# Matching a desired density among crystals of space group Cmmm

Calculations with r2SCAN in VASP, one candidate at a time, are used to find which of 9 crystals of space group Cmmm has a density of 5.867 g/cm³, allowing 0.200 g/cm³.

The table below lists the mean atomic mass of each candidate, which is already known.

\begin{tabular}{lr}
\hline
candidate & mean atomic mass (u) \\
\hline
Sr2OF2 & 45.8 \\
BaSr2Zr2SnO9 & 50.5 \\
VSnS4 & 49.6 \\
ZrHf2N & 115.6 \\
TaW3Si8 & 79.8 \\
Al6NiPt2Ru3 & 76.2 \\
Mn2Ni9Pt & 69.4 \\
Ti4CN3 & 30.7 \\
GaMo3 & 89.4 \\
\hline
\end{tabular}

Earlier results for crystals of space group Cmmm offer a useful guide: among them, a higher mean atomic mass mostly goes with a higher density. That pattern shapes the choice of which candidate to try.

1. The search starts with Sr2OF2, which gives 4.490 g/cm³.
2. That is too low, so the next candidate should have a higher mean atomic mass: BaSr2Zr2SnO9, with 50.5 u. It gives 5.900 g/cm³.

That falls inside the tolerance, so this is the crystal the search set out to find.